Calculations with PBE in Quantum ESPRESSO 7.5 are used to determine the biaxial strain in the (0001) plane at which the minimum direct gap of Si3Ge3N8 (P-6) equals 2.792 eV, within 0.060 eV. The calculations used structures previously relaxed with PBEsol. Calculations are available only at the following settings: -1.2, 0, +1.2 and +2.4 %.

At 0 %, the first run yields 3.252 eV.

The result exceeds the target. To establish the direction, a second run is made at +1.2 %. It gives 2.983 eV.

A straight line through the last two runs reaches the target at about +2.1 %. The nearest available setting is +2.4 %, which gives 2.661 eV.

The target of 2.792 eV falls between the results for +1.2 % and +2.4 %, which are neighbouring settings. Both results miss it by more than the tolerance. The nearest is +2.4 %, which gives 2.661 eV. On a straight line between the two, the target corresponds to roughly +1.9 %.